Using MACE-MPA-0 in MACE, we look for the share of Ge replaced by C at which the lattice parameter b of SiGeO4 (C222_1) comes to 6.72 Å, with a tolerance of 0.04 Å. The calculations are possible at 0, 25, 50, 75 and 100 % and at no other setting.

The search starts at 75 %, where the result is 6.61 Å. Because the result is too low and one run gives no direction, we add a run at 100 %, which yields 6.30 Å. The last change takes us the wrong way. We therefore switch to 50 %, on the other side, and obtain 6.70 Å. This lies within the tolerance of the target, so the search ends after three runs.

Here are all the runs described above, listed from first to last:

```
share replaced (%)  b (Å)
75                   6.61
100                  6.30
50                   6.70
```